Screening crystals of space group I4/mmm for elastic constant C44

This entry seeks, among 9 crystals of space group I4/mmm, one with an elastic constant C44 of 46 GPa, within 3 GPa. The elastic constant C44 is calculated for one candidate at a time with PET-OMAD-S in UPET. Known values of the mean nearest-neighbour distance from earlier calculations are collected for all candidates here.

| candidate | mean nearest-neighbour distance (Å) |
|---|---|
| Ta4NbC5 | 2.21 |
| Hf2Cd | 3.05 |
| Zr4P4C | 2.44 |
| LuRu2Si2 | 2.50 |
| Ti3Nb2N5 | 2.11 |
| ZrPd2Si2 | 2.47 |
| Ta8W | 2.79 |
| YNi2Si2 | 2.43 |
| BaCaPd4P4 | 2.56 |

Within crystals of space group I4/mmm, earlier results link a larger mean nearest-neighbour distance to a lower elastic constant C44 in most cases, which guides the choice of candidates.

The search opens with Zr4P4C, whose elastic constant C44 comes out as 4 GPa. The value is below the target. A candidate with a smaller mean nearest-neighbour distance, Ti3Nb2N5 at 2.11 Å, gives 111 GPa. Linear estimate: a mean nearest-neighbour distance near 2.31 Å. The closest remaining candidate is Ta4NbC5, at 2.21 Å, with a result of 107 GPa. Since the result exceeds the target, YNi2Si2 follows, its mean nearest-neighbour distance being larger at 2.43 Å. The result is 84 GPa. Results so far, together with the search rule, put the mean nearest-neighbour distance of the sought crystal between 2.43 Å and 2.44 Å. Among the untried candidates, none lies in this range, so the search stops here after four runs. The closest value, 84 GPa, was that of YNi2Si2.